This section looks among 11 crystals of space group Pmm2 for one whose maximum zone-centre phonon frequency without LO shift lies within 20.0 cm⁻¹ of 219.6 cm⁻¹. Each candidate was calculated in turn with PBE in GPAW. I list below the bulk modulus of the candidates, as known from earlier calculations.

```
candidate  bulk modulus (GPa)
ZnHgTeSe                43.48
MgCdSeS                 49.82
GaTlAsP                 54.63
BaCaHf2O6              143.68
AlInSbP                 54.84
SrTi2PbO6               57.69
SiGeSn2                 49.90
GaInSbAs                47.21
AlTlAsP                 54.80
InTlAsP                 48.52
Al3AsP2                 77.40
```

Earlier results show a tendency among crystals of space group Pmm2: a higher bulk modulus mostly goes with a higher maximum zone-centre phonon frequency without LO shift. This served as a guide for the choice. I began with MgCdSeS, which gave 318.7 cm⁻¹. To bring the value down, I chose ZnHgTeSe, whose bulk modulus is lower at 43.48 GPa. Its result was 171.4 cm⁻¹. I estimated the required bulk modulus at about 45.55 GPa with a straight line through the last two points. GaInSbAs, at 47.21 GPa, was the closest match left and gave 216.2 cm⁻¹. That places the crystal within the tolerance, and the search among the candidates ended there.